### Finding the biaxial strain in the (0001) plane that gives BiSbTe2S (R3m) a wanted in-plane stress

Question: what biaxial strain in the (0001) plane gives BiSbTe2S (R3m) an in-plane stress of -1.69 GPa, within 0.20 GPa? Runs at several settings with PBE+D3(BJ) in VASP 6.6.1 answer it. The calculations are limited to -2, -1, +1 and +2 %, and no other settings are possible.

A first calculation at -1 % gives -0.79 GPa.

So far the result is too high. From physics we know that more stretching needs more tensile stress. Following that, the next run is at -2 %, which gives -1.64 GPa.

This is within the tolerance, so the search stops here.